We want to find the share of Sc replaced by Al at which YSc4GaN6 (C2) has a formation energy of -1.7545 eV/atom, give or take 0.0300 eV/atom. The runs use r2SCAN in the unnamed plane-wave code. The settings available for a run are 0, 25, 50 and 100 %, and nothing in between.

At 50 %, the first calculation comes out at -1.3926 eV/atom. This is too high. To find out which way the value moves, we make a second run at 25 % and get -1.5639 eV/atom. The last step went the right way but not far enough, so we go further, to 0 %. It gives -1.7364 eV/atom. Since the value is within the tolerance, the workflow stops at this point.

Every run so far appears in the table below, in the order in which it was made.

```
share replaced (%)	formation energy (eV/atom)
50	-1.3926
25	-1.5639
0	-1.7364
```